Target: a density of 3.98 g/cm³ ± 0.01 g/cm³ for CaZn2P2 (P-3m1). Setting varied: biaxial strain in the (0001) plane. Method: SCAN in GPAW. Runs are available only at -2, -1, 0, +1 and +2 %.

At 0 %, the starting point, the result is 4.10 g/cm³. The current value is too high, and stretching a crystal usually lowers its density. This points to +1 % as the next setting. It gives 4.04 g/cm³. A linear estimate from the last two runs puts the target near +2.0 %. The closest setting available is +2 %, and it yields 3.98 g/cm³. This meets the target of 3.98 g/cm³ within the allowed deviation. No further runs are needed.